## Target mean nearest-neighbour distance within crystals that contain aluminium

Sought among 14 crystals that contain aluminium: a mean nearest-neighbour distance of 2.406 Å, within 0.030 Å. Candidates are calculated one at a time with MACE-MPA-0 in MACE. Each candidate with its mean atomic mass, known beforehand:

```
candidate           mean atomic mass (u)
Li2AlAuAs2 (R3m)                      65
Na3AlP2 (Ibam)                        26
Sc3AlB2N6 (Cm)                        22
Sc8AlInN10 (P-1)                      32
YAlP2 (P3m1)                          44
Al2In2SbP3 (Pm)                       62
LaAl2BiO6 (P4/nbm)                    50
Al3CoNiPt (C2/m)                      66
Mn3Al5CdCu3 (P4mm)                    50
Al2CoNi (P2_1)                        43
TiAlMo2 (Heusler)                     67
Al2Ga2PN3 (Amm2)                      33
LaScAl2O6 (P-3m1)                     33
Al4FeHgS8 (F-43m)                     44
```

In earlier results for crystals that contain aluminium, mean atomic masses and mean nearest-neighbour distances mostly rise together: a higher mean atomic mass usually means a larger mean nearest-neighbour distance. This guides the choice.

For Sc8AlInN10, the first candidate, mean nearest-neighbour distance is 2.202 Å.

Below the target, so a higher mean atomic mass is tried next. Al2CoNi, at 43 u, gives 2.404 Å.

Match found after two runs: this crystal meets 2.406 Å within tolerance.